Crystals that contain niobium: looking for a given density of states near the Fermi level

Using vdW-DF-cx in SIESTA 5.4.2, we calculate the density of states near the Fermi level of candidates from a set of 10 crystals that contain niobium, one at a time, until one lies within 0.050 states/eV per atom of 1.532 states/eV per atom. Structure relaxation was done beforehand, using PBE. Before starting, here is the mean atomic mass of every candidate, taken as known.

```
candidate         structure  mean atomic mass (u)
SrNbO3     cubic perovskite                  45.7
Nb3Ir                 Pm-3n                 117.7
CaSc2NbO6               R32                  31.9
TiNb2CN2               I4mm                  45.6
NbMoN2             P6_3/mmc                  54.2
HfNbCN                  R3m                  74.4
NbN               NiAs type                  53.5
Nb3Ga                 Pm-3n                  87.1
ScNbVMo                  Pm                  71.2
Nb3Sn                 Pm-3n                  99.4
```

For crystals that contain niobium, earlier results suggest that the mean atomic mass and the density of states near the Fermi level rise together: a higher mean atomic mass mostly means a higher density of states near the Fermi level. The choice of candidate follows this rule.

We start with ScNbVMo, which gives 1.266 states/eV per atom. To bring the result up, we choose Nb3Ga, whose mean atomic mass of 87.1 u is higher. Its result is 1.544 states/eV per atom. With this result, the crystal we were after has been found.